The exercise asked at which biaxial strain in the (100) plane the density of AlGa6N7 (C2/m) reached 6.91 g/cm³, within 0.01 g/cm³. Calculations with r2SCAN in the unnamed code were used to answer it. The available settings were -0.5, 0, +0.5 and +1 %, and no calculations were made between or beyond them.

At +0.5 %, the first calculation gave 6.95 g/cm³. The result so far was too high. Since stretching a crystal usually lowers its density, the next run used +1 %, which gave 6.91 g/cm³. The value was within the tolerance of the target, which ended the search.